Target: a band gap of 0.9 eV, within 0.2 eV. Candidates: 10 crystals that contain phosphorus. Method: PBEsol in CP2K, one candidate per run. The crystal structures were relaxed beforehand with r2SCAN. The candidates and their known mean atomic masses:

```
candidate,mean atomic mass (u)
ScPb2PO6 (P4/mmm),58.63
ScPO4 (I4_1/amd),23.32
KPH2SeO3 (Cm),24.88
Sr3P4 (Fdd2),55.25
TaVMo2P4 (Pmm2),68.46
Ga7Sb3P4 (R3m),69.80
In5AsP3N (Imm2),75.60
HgP4 (P2_1/c),64.90
AlGa2InP4 (Cm),50.64
Al8P3N5 (P3m1),23.68
```

Earlier results for crystals that contain phosphorus show that a higher mean atomic mass mostly goes with a smaller band gap. This guides the choice.

For KPH2SeO3, the first candidate, the band gap comes out as 3.8 eV. Since the result lies above the target, ScPb2PO6 comes next, with a higher mean atomic mass of 58.63 u. Its value is 0.5 eV. Linear estimate: a mean atomic mass of about 54.54 u. Nearest remaining candidate: Sr3P4, at 55.25 u, giving 0.8 eV. This is the crystal the search was looking for.